### Al4B3P7 (Cm): setting the minimum direct gap by adjusting the biaxial strain in the (001) plane

The aim was a minimum direct gap of 1.14 eV for Al4B3P7 (Cm), within 0.01 eV, by adjusting the biaxial strain in the (001) plane. All runs were r2SCAN calculations in VASP 6.6.1. The crystal structures themselves come from an earlier relaxation with PBE. I should mention that I'm limited to -0.5, 0, +0.5 and +1 %, and runs at any other setting aren't possible.

At 0 %, the starting point, the result was 1.17 eV. Since the result is above the target and one run says nothing about the direction, I ran a second calculation at +0.5 %, which came to 1.22 eV. A straight line through the last two runs reaches the target at about -0.30 %. The nearest available setting is -0.5 %, which gave 1.14 eV. That falls within the tolerance, so no further runs were needed.